**Searching crystals of space group P4/mmm for a target Debye temperature**

Looking among 11 crystals of space group P4/mmm for a Debye temperature of 523.78 K within 20.00 K. Debye temperature is calculated for one candidate at a time, with r2SCAN in the unnamed plane-wave code. The table gives the mean nearest-neighbour distance of each candidate, taken from earlier calculations.

```
candidate  mean nearest-neighbour distance (Å)
TaNb                                    2.8603
Sc2InN3                                 2.2489
TaWSi2Ge2                               2.6445
CsRbBr2                                 3.6361
Mn4Co3Pt                                2.5028
Sr2GaSbO6                               2.0909
Hf2SiC                                  2.4995
TaAl5CuW                                2.6670
Mn4Co3Ni                                2.4718
V2SiC                                   2.2638
Mn4Co3Pd                                2.5040
```

In earlier results for crystals of space group P4/mmm, the Debye temperature is mostly lower when the mean nearest-neighbour distance is larger. This is used to pick candidates.

First candidate: Sc2InN3, Debye temperature 706.11 K. The result is too high, so TaAl5CuW follows, its mean nearest-neighbour distance larger at 2.6670 Å. Result 479.77 K. Linear estimate from the last two results: mean nearest-neighbour distance about 2.5857 Å. Closest remaining is TaWSi2Ge2, at 2.6445 Å, giving 520.13 K. This crystal lies within tolerance of the target, and the search is complete.